Calculations with PBE in the unnamed code serve to establish the biaxial strain in the (010) plane at which Hf3TiN4 (C2/m) attains a volume per atom of 11.528 Å³, within 0.020 Å³. The available runs are restricted to the settings -1.5, -0.75, 0, +0.75 and +1.5 %.

Starting at 0 %, the calculation returns 11.298 Å³. As the current value is too low and stretching a crystal usually gives it more volume, the search moves to +0.75 %. The result there is 11.411 Å³. From the last two runs, a linear estimate puts the target at approximately +1.53 %. The next run is therefore at +1.5 %, the nearest setting available, and gives 11.527 Å³. With this result the target of 11.528 Å³ is met within the tolerance, and the search ends.